For ZnHgTeSe (P2), we look for the biaxial strain in the (001) plane at which the mean nearest-neighbour distance comes to 2.562 Å, within 0.001 Å. Each run is a calculation with PBEsol in VASP 6.6.1. Calculations are available only at the following settings: -3, -1.5, 0, +1.5 and +3 %.

The first run, at 0 %, gives 2.551 Å. The value so far is too low. Since stretching a crystal usually moves its atoms apart, the next setting should lie on the side this indicates, so we try +1.5 %. It gives 2.556 Å.

From a straight line through the two most recent results, the target lies at about +3.3 %. So the next run is at +3 %, the nearest available setting. It gives 2.562 Å. The result lies within the tolerance, so no further runs are needed.

The following table gathers every run from this section, in the order in which it was performed.

| strain (%) | mean nearest-neighbour distance (Å) |
|---|---|
| 0 | 2.551 |
| 1.5 | 2.556 |
| 3 | 2.562 |